Searching crystals of space group Cm for a wanted maximum zone-centre phonon frequency without LO shift

Goal: a maximum zone-centre phonon frequency without LO shift of 816.6 cm⁻¹, within 20.0 cm⁻¹. Candidates: 9 crystals of space group Cm. Method: r2SCAN in the unnamed code, one candidate per run. We already know the mean nearest-neighbour distance of every candidate from earlier calculations. Here they are.

| candidate | mean nearest-neighbour distance (Å) |
|---|---|
| Ga4SbAsP2 | 2.408 |
| Al2In3SbAs4 | 2.548 |
| ZnAg2SnSe3S | 2.453 |
| Al3GaO6 | 1.794 |
| Al2In3SbP4 | 2.467 |
| Ga6SbAsP4 | 2.388 |
| NbGa2SbO8 | 1.893 |
| Al2In3SbN4 | 2.073 |
| Al6SbAs3P2 | 2.429 |

Earlier results for crystals of space group Cm give a useful rule. A larger mean nearest-neighbour distance mostly comes with a lower maximum zone-centre phonon frequency without LO shift. So the mean nearest-neighbour distance guides the choice.

The first candidate is ZnAg2SnSe3S. Its maximum zone-centre phonon frequency without LO shift comes out at 311.9 cm⁻¹.

Too low. We move to a smaller mean nearest-neighbour distance and pick Al3GaO6, whose mean nearest-neighbour distance is 1.794 Å. This gives 823.0 cm⁻¹.

This crystal meets the target of 816.6 cm⁻¹. The search ends after two runs.